Selection by band gap among crystals of space group P1

This section searches 8 crystals of space group P1 for one whose band gap is 0.99 eV, within 0.10 eV. Each candidate is calculated separately with PBEsol in Quantum ESPRESSO.

Values of formation energy from earlier calculations are available for all candidates and are given below.

```
candidate      formation energy (eV/atom)
La3Y3TaNbO14                       -3.456
NaLi3VInO6                         -2.066
La3Y3TaNbS14                       -1.759
Li2SnS2O                           -1.183
HfSiGeO6                           -2.621
Sn6TeSe3S4                         -0.376
Ga4InAs2P3                         -0.327
La3Y3TaNbSe14                      -1.481
```

The choice was guided by a trend found in earlier results for crystals of space group P1: where the formation energy is higher, the band gap is mostly smaller. The search begins with La3Y3TaNbSe14, which gives 0.65 eV. Since the result is too low, La3Y3TaNbS14 is chosen next for its lower formation energy of -1.759 eV/atom. Its calculated value is 0.98 eV. As the result lies within the tolerance, the search ended with this crystal.